The target is a refractive index of 2.04, within 0.02. The candidates are 11 crystals that contain niobium. They are calculated one after the other with PBEsol in VASP 6.6.1. The minimum direct gap of every candidate has been calculated before. These values appear in the table.

| candidate | structure | minimum direct gap (eV) |
|---|---|---|
| MgTaNbO6 | P-42_1m | 2.5 |
| Ba2LaNbO6 | Fm-3m | 3.1 |
| NbCu3S4 | P-43m | 2.1 |
| Li2TaNbO6 | P4/mmm | 2.0 |
| NbRuAs | half-Heusler | 1.5 |
| Li2TaNbO6 | Fm-3m | 1.9 |
| NbPO5 | P4/nmm | 3.6 |
| Nb2PbO6 | P-31m | 2.4 |
| BaNaZrNbO6 | F-43m | 2.3 |
| YNbO4 | P-4m2 | 2.1 |
| KNbO3 | R3m | 3.0 |

For crystals that contain niobium, minimum direct gap and refractive index mostly move in opposite directions in earlier results. A larger minimum direct gap thus points to a lower refractive index. This rule is limited to crystals that contain niobium. The first candidate is Nb2PbO6. Its refractive index comes out at 2.40. Too high. Next comes MgTaNbO6, whose minimum direct gap is larger at 2.5 eV. Its result is 2.36. Since the result is too high, the next choice is KNbO3, with a larger minimum direct gap of 3.0 eV. The calculation gives 2.36. This is too high. The next candidate should have a larger minimum direct gap. Ba2LaNbO6, at 3.1 eV, gives 2.21. Above target. We move to a larger minimum direct gap and calculate NbPO5, at 3.6 eV. This gives 2.05. This crystal is the one we were looking for. The search ends after five runs.